This search went through 11 crystals that contain caesium to find one with a minimum direct gap of 1.31 eV, within 0.20 eV, with the minimum direct gap obtained for each candidate in turn from r2SCAN calculations in VASP 6.6.1. The crystal structures had been relaxed beforehand with PBE. The mean atomic mass of each candidate was already known and is listed below.

| candidate | structure | mean atomic mass (u) |
|---|---|---|
| Cs3BiSbCl9 | P3m1 | 74.89 |
| Cs2Li2SiO4 | P-1 | 41.31 |
| Cs2SnCl6 | Fm-3m | 66.36 |
| CsSnI2Cl | Pmmm | 108.17 |
| Cs2LiInF6 | Fm-3m | 50.16 |
| Cs2LiAlI6 | P4/mmm | 106.11 |
| Cs2LaLuS4 | C2/m | 88.49 |
| CsRbClF | P4mm | 68.21 |
| Cs2SnPbBr6 | P4/mmm | 107.12 |
| CsSrCl3 | P1 | 65.38 |
| CsSnI2Cl | P4/mmm | 108.17 |

Among crystals that contain caesium, earlier results indicated that the minimum direct gap was mostly smaller where the mean atomic mass was higher. The search was guided by this. The calculation for the first candidate, Cs2Li2SiO4, gave 4.53 eV. Because the last result was too high, Cs3BiSbCl9, with a higher mean atomic mass of 74.89 u, was calculated next and gave 3.20 eV. With the result too high, we chose Cs2SnPbBr6, whose mean atomic mass of 107.12 u was higher. Its calculation gave 1.33 eV. This was the crystal in question, found after three runs.